### A target substitution energy among point defects in crystals that contain gallium

Using VASP 6.6.1 and PBEsol, the substitution energy of 12 point defects in crystals that contain gallium is calculated one candidate at a time until a value of 3.27 eV within 0.10 eV is found.

Earlier calculations give the change in volume per atom of every candidate, as listed in the following table.

```
candidate,crystal structure,defect,change in volume (%)
YGa5Co,P4/mmm,"Fe-doped, cell of 28 atoms",0.20
CaGaAgSb2,P3m1,"Lu-doped, cell of 30 atoms",-1.22
Ga6Sb5As,Pmm2,"Zn-doped, cell of 24 atoms",-0.87
GaIn2Sb3,P3m1,"Sn-doped, cell of 24 atoms",1.18
Al2GaSb3,P3m1,"P-doped, cell of 24 atoms",-2.70
GaIn3As4,R3m,"Al-doped, cell of 32 atoms",-0.01
AlGa5N6,P3m1,"Ge-doped, cell of 48 atoms",3.35
AlGaInN3,P3m1,"Ge-doped, cell of 24 atoms",1.50
Mg2GaAgS4,Pmn2_1,"Li-doped, cell of 32 atoms",-0.57
Al4Ga2As5P,Cm,"Sb-doped, cell of 36 atoms",1.43
GaN,wurtzite,"Ca-doped, cell of 36 atoms",2.66
GaNO4,I-4,"Ge-doped, cell of 24 atoms",0.25
```

Among point defects in crystals that contain gallium, a larger change in volume per atom has mostly gone with a higher substitution energy in earlier results. The choice of candidate is guided by this. A value of 0.36 eV is calculated for the first candidate, Zn-doped Ga6Sb5As. With the result too low, Ge-doped AlGaInN3 is calculated next, as its change in volume per atom of 1.50 % is larger. The value obtained is 3.21 eV. This is the crystal that was looked for. The search is concluded after two runs.